The volume per atom of Bi3SbTe6 (Pm) as a function of biaxial strain in the (001) plane: locating a target value

The aim here is to find the biaxial strain in the (001) plane at which the volume per atom of Bi3SbTe6 (Pm) comes to 33.33 Å³, within 0.06 Å³. Each step is a SevenNet-0+D3(BJ) calculation run in SevenNet 0.13.0. Calculations are available only at -1.5, 0, +1.5 and +3 %, so the answer has to be one of these settings.

A first calculation at +3 % yields 33.71 Å³. The value so far is too high. Since stretching a crystal usually gives it more volume, the next setting to try is 0 %, which gives 32.98 Å³. A straight line through the last two runs reaches the target at about +1.4 %. The nearest available setting is +1.5 %, which gives 33.36 Å³. That is close enough to 33.33 Å³, and the search stops after three runs.